We look for a crystal among 13 films that contain tungsten with a surface energy of 3.32 J/m². A result within 0.08 J/m² counts. Each candidate is calculated on its own with PET-MAD-S 1.6 in UPET 0.3.1. Earlier calculations give the mean nearest-neighbour distance for each candidate. They are listed in the table below.

<table>
<tr><th>candidate</th><th>crystal structure</th><th>film</th><th>mean nearest-neighbour distance (Å)</th></tr>
<tr><td>TaW6(001)</td><td>C2/m</td><td>21.0 Å</td><td>2.707</td></tr>
<tr><td>MgWO4(001)</td><td>P2/c</td><td>9.9 Å</td><td>1.833</td></tr>
<tr><td>Ta3WMo2(110)</td><td>P4/mmm</td><td>4.5 Å</td><td>2.635</td></tr>
<tr><td>TaWMoSi6(100)</td><td>Fmm2</td><td>9.1 Å</td><td>2.558</td></tr>
<tr><td>RhW(100)</td><td>Pmma</td><td>8.8 Å</td><td>2.638</td></tr>
<tr><td>TiWO4(100)</td><td>Pmma</td><td>7.9 Å</td><td>1.852</td></tr>
<tr><td>WO3(100)</td><td>P4/ncc</td><td>10.5 Å</td><td>1.774</td></tr>
<tr><td>NbWCN(11-20)</td><td>P3m1</td><td>5.9 Å</td><td>2.084</td></tr>
<tr><td>WSi2(001)</td><td>I4/mmm</td><td>7.8 Å</td><td>2.546</td></tr>
<tr><td>TiW4(010)</td><td>Fmmm</td><td>9.0 Å</td><td>2.684</td></tr>
<tr><td>WSiGe(010)</td><td>Pmmn</td><td>4.0 Å</td><td>2.545</td></tr>
<tr><td>Zr3Ru2WSi3(010)</td><td>Amm2</td><td>5.9 Å</td><td>2.557</td></tr>
<tr><td>Nb2WMo2(10-11)</td><td>R-3m</td><td>11.3 Å</td><td>2.679</td></tr>
</table>

Among films that contain tungsten, a larger mean nearest-neighbour distance mostly goes with a higher surface energy. This is known from earlier results. It guided my choice.

The search begins with WSiGe(010). Its surface energy is 1.66 J/m².

That value is too low. We move to a larger mean nearest-neighbour distance and take TaW6(001), whose mean nearest-neighbour distance is 2.707 Å. The result is 3.92 J/m².

Fitting a straight line to the last two results, we expect the target at a mean nearest-neighbour distance of about 2.664 Å. The best match left is Nb2WMo2(10-11), with 2.679 Å. This gives 3.08 J/m².

The result is below the target. The next candidate should have a larger mean nearest-neighbour distance. We choose TiW4(010), at 2.684 Å. It gives 3.24 J/m².

This is within the tolerance. So this crystal is the one, found after four runs.